**Locating a required minimum optical phonon frequency among crystals that contain nitrogen**

Among 10 crystals that contain nitrogen, one is sought whose minimum optical phonon frequency lies within 6.00 cm⁻¹ of 239.37 cm⁻¹. Each candidate is calculated in turn with rev-vdW-DF2 in CP2K.

Earlier calculations give the following values of bulk modulus for the candidates.

| candidate | structure | bulk modulus (GPa) |
|---|---|---|
| InBSbN | P3m1 | 83.10 |
| TaNbN | P4/nmm | 263.35 |
| Sn3N4 | I-43d | 94.46 |
| ScInN2 | R-3m | 184.89 |
| YAlN2 | R-3m | 185.91 |
| TiNbCN | P4/mmm | 297.90 |
| ScInN2 | P3m1 | 132.46 |
| LiCSN | R3m | 17.22 |
| NbN | WC type | 319.73 |
| YAl2InN4 | P-42m | 147.33 |

Among crystals that contain nitrogen, earlier calculations indicate that a higher bulk modulus usually goes with a higher minimum optical phonon frequency, and the search is guided accordingly.

1. The first candidate is InBSbN, and its minimum optical phonon frequency comes out at 64.44 cm⁻¹.
2. The result falls short of the target. The next candidate therefore has a higher bulk modulus: YAlN2 (185.91 GPa), which gives 159.49 cm⁻¹.
3. A straight line through the last two results puts the target at a bulk modulus of about 272.31 GPa. Of the remaining candidates, TaNbN (263.35 GPa) comes nearest, and it gives 99.40 cm⁻¹.
4. Against the rule of thumb, TaNbN lies further from the target than before. The bulk modulus evidently does not decide the matter alone, and the search goes on. Since the value lies below the target, NbN is chosen for its higher bulk modulus of 319.73 GPa. Its result is 512.60 cm⁻¹.
5. Joining the two latest results by a straight line places the target near a bulk modulus of 282.45 GPa. TiNbCN, with 297.90 GPa, is the nearest remaining candidate and yields 236.19 cm⁻¹.

This is the crystal that was sought, and the search ends.